# Finding the biaxial strain in the (100) plane that sets the strain normal to the plane of GaAl3As4 (Amm2)

We seek the biaxial strain in the (100) plane that brings the strain normal to the plane of GaAl3As4 (Amm2) to -1.50 %. The tolerance is 0.20 %. Calculations use GFN1-xTB in tblite. Calculations are available only at -2.4, -1.2, +1.2 and +2.4 %.

We start at -1.2 %. This gives 1.01 %. So far the value is too high. The next setting is +1.2 %, chosen because a crystal that is stretched in a plane usually gets thinner across it. It gives -0.87 %.

A straight line through the last two points meets the target near +2.0 %. We take +2.4 %, the nearest setting, which gives -1.61 %. This value is close enough to -1.50 %. The search is complete after three runs.

The table below lists all runs in the order in which they were made.

```
strain (%)  normal strain (%)
-1.2                     1.01
1.2                     -0.87
2.4                     -1.61
```